Here's the question: at which thickness of a film with (001) faces does the density of states near the Fermi level of HfSi (Pnma) reach 0.695 states/eV per atom, to within 0.009 states/eV per atom? We answer it with r2SCAN calculations in VASP 6.6.1. These calculations start from structures relaxed earlier with another method, namely PBEsol. The runs available to us cover 7.8, 10.4, 13 and 15.6 Å, and nothing in between.

Our first run is at 15.6 Å, and it returns 0.509 states/eV per atom. Because the first run used an extreme setting and undershot, every remaining candidate lies on the same side. Next up is 10.4 Å, and it comes out at 0.569 states/eV per atom.

Right direction, but not far enough yet. Next is 7.8 Å, further along, with 0.697 states/eV per atom. Here the result is inside the tolerance, and the search is done after three runs.